Adjusting the thickness of a film with (010) faces until SrN6 (Fddd) has the wanted electron affinity

The question is at which thickness of a film with (010) faces the electron affinity of SrN6 (Fddd) reaches 2.553 eV, within 0.020 eV. I answer it with LDA calculations in Quantum ESPRESSO 7.5. For the structures, I rely on relaxations done with HSE06 before the present calculations. The available runs cover 5.7, 8.6, 11.5 and 14.4 Å, with nothing in between.

My first run is at 8.6 Å. It gives 2.448 eV. That falls short of the target, but one run alone does not show which way to go. At 14.4 Å I get 2.588 eV. Since the runs at 8.6 Å and 14.4 Å bracket the target, I run 11.5 Å in between and get 2.539 eV. It falls within the tolerance, which ends the search after three runs.